Here we search for the thickness of a film with (10-10) faces that gives InP (wurtzite) an ionisation energy of 5.32 eV, within 0.01 eV, using PBE in GPAW. Only the settings 3.6, 7.3, 10.9 and 14.6 Å are available for runs.

The first run, at 14.6 Å, gives 5.16 eV. The first result, taken at an end of the range, was too low. That leaves settings on one side only, so we go on with 10.9 Å, which yields 5.17 eV. Right direction, but not far enough. The next run, at 7.3 Å, gives 5.22 eV. We need to go further in the same direction. At 3.6 Å, the result is 5.32 eV. This is within the tolerance, so the search stops here.